The target is a density of 9.161 g/cm³ for NiCu (P-6m2), with a tolerance of 0.020 g/cm³. The biaxial strain in the (0001) plane is varied, and each setting is calculated with PET-OMat-S in UPET. Only the values -3, -2, -1 and 0 % can be sampled in the calculations.

At 0 %, the first run gives 9.034 g/cm³. The value is too low at this point. We moved to -2 %, since stretching a crystal usually lowers its density. The new value is 9.286 g/cm³. The last two runs, joined by a straight line, point to about -1.0 %. At -1 %, the nearest available setting, the result is 9.158 g/cm³. This value is close enough to the target. The search is complete after three runs.

The runs are collected in the table that follows, in the order they were carried out.

| strain (%) | density (g/cm³) |
|---|---|
| 0 | 9.034 |
| -2 | 9.286 |
| -1 | 9.158 |